# Maximum zone-centre phonon frequency without LO shift across crystals of three elements

Which of 13 crystals of three elements gives a maximum zone-centre phonon frequency without LO shift of 595 cm⁻¹? We accept results within 20 cm⁻¹. Calculations use r2SCAN in the unnamed plane-wave code, one candidate at a time. The bulk modulus of every candidate is already known from earlier calculations. Here they are.

| candidate | bulk modulus (GPa) |
|---|---|
| Ta2WN3 (R32) | 373 |
| Si4Ge5Sn (I-4m2) | 77 |
| NbW2C3 (P-6m2) | 355 |
| In2CuAu (P-3m1) | 85 |
| NbVC2 (P-6m2) | 245 |
| ZrTiN (Pmn2_1) | 194 |
| Mg2Ni3N (R-3m) | 142 |
| Al5Co4Pt (P4/mmm) | 200 |
| In2CdO4 (spinel) | 148 |
| CaAl2Ga2 (P-3m1) | 51 |
| Ca2In2O5 (C2/c) | 117 |
| InCu2Sb (P-6m2) | 88 |
| Ru2SiGe (P2_1) | 202 |

We pick candidates using earlier results for crystals of three elements. In that group, bulk moduli and maximum zone-centre phonon frequencies without LO shift mostly rise together. For NbW2C3, the first candidate, we get 714 cm⁻¹. Since the value is too high, we look for a lower bulk modulus. NbVC2 has 245 GPa. It gives 755 cm⁻¹. With NbVC2, the value moved away from the target. This shows that the bulk modulus is only a rough guide. Since the value is too high, we look for a lower bulk modulus. In2CdO4 has 148 GPa. It gives 602 cm⁻¹. This is the crystal the search was after. It took three runs to find it.